The task is to find the biaxial strain in the (001) plane at which the density of SrCuO2 (Cmcm) reaches 5.459 g/cm³, within 0.006 g/cm³. We answer it with PET-OMAD-S calculations in UPET 0.3.1. Calculations are available only at -1.5, -1, -0.5 and 0 %, so the answer has to be chosen from among these settings.

A first calculation at 0 % yields 5.420 g/cm³. As the value we have is too low, we use the fact that stretching a crystal usually lowers its density to decide where to go next. This points to -1 %, for which the calculation gives 5.493 g/cm³. The linear estimate from the last two runs is about -0.53 %, so the next run is at the nearest available setting, -0.5 %. It gives 5.455 g/cm³. This meets the target of 5.459 g/cm³ within the tolerance, which ends the search.